We run VASP with PBEsol at several values of the share of Ga replaced by Al until the density of Ga5Sb4As (Cm) lies within 0.070 g/cm³ of 4.126 g/cm³. We restrict the calculations to the settings 0, 20, 60, 80 and 100 %, since the setup admits no others.

At 60 %, the first calculation yields 4.686 g/cm³.

This is too high, and one run does not show which way to go, so we make a second run at 100 %. It gives 4.141 g/cm³. This lies within the tolerance, and the search ends after two runs.